In this example we search 12 crystals that contain oxygen for one with a formation energy of -3.0362 eV/atom, within 0.0700 eV/atom. Each candidate's formation energy is calculated in turn with LAK in VASP 6.6.1.

Before we begin, it helps to look at the volume per atom of each candidate, known from earlier calculations.

| candidate | volume per atom (Å³) |
|---|---|
| PbO2 (rutile) | 14.585 |
| BaSnB2O6 (R-3) | 13.087 |
| La2ZnSiO6 (R-3) | 11.588 |
| SnSiO4 (Cmmm) | 9.995 |
| SnSiO4 (F-43m) | 22.380 |
| TiSiO4 (Cmmm) | 9.248 |
| ZrGe2SnO6 (P4/mmm) | 13.832 |
| BaSrScNbO6 (R3) | 14.082 |
| Pb2SO5 (C2/m) | 15.895 |
| La2YAlO6 (P4/mmm) | 13.730 |
| Ba2TaGaO6 (Fm-3m) | 13.495 |
| K3NaTe2O8 (P-3m1) | 17.049 |

We can use earlier results for crystals that contain oxygen here: those with a larger volume per atom mostly have a higher formation energy, so this guides the choice.

Our first calculation is for PbO2, and it gives -1.0236 eV/atom.

The result is above the target, so the next candidate should have a smaller volume per atom. We choose TiSiO4, with 9.248 Å³, and get -3.0611 eV/atom.

This lies within the tolerance, so we have found our crystal after two runs.